Which of 10 films with (0001) faces has a surface energy of 0.40 J/m², within 0.07 J/m²? The surface energy is calculated with PET-OMAD-S in UPET 0.3.1, one candidate at a time. Known values of the mean nearest-neighbour distance, from previous calculations, for all candidates:

```
candidate     crystal structure    film  mean nearest-neighbour distance (Å)
WSn2(0001)               P6_222  10.0 Å                                 2.77
Mg(0001)                   R-3m   5.2 Å                                 3.17
In2S3(0001)                R-3c   8.9 Å                                 2.57
Ti3In(0001)            P6_3/mmc   9.5 Å                                 2.79
GaRu3(0001)            P6_3/mmc   4.3 Å                                 2.57
Li3Ga2(0001)               R-3m  18.4 Å                                 2.60
Zr3C2(0001)                R-3c   5.4 Å                                 2.02
BaSn3(0001)            P6_3/mmc   5.4 Å                                 3.20
Mn(0001)                    hcp  16.1 Å                                 2.39
Zr3Al(0001)            P6_3/mmc  10.0 Å                                 2.96
```

Among films with (0001) faces, a larger mean nearest-neighbour distance has mostly gone with a lower surface energy in earlier results. The search uses this as a guide. The first candidate is Ti3In(0001). Its surface energy comes out as 1.70 J/m². Too high. A crystal with a larger mean nearest-neighbour distance is chosen, BaSn3(0001) (3.20 Å), and gives 0.36 J/m². This matches 0.40 J/m² within the tolerance. The search ends here.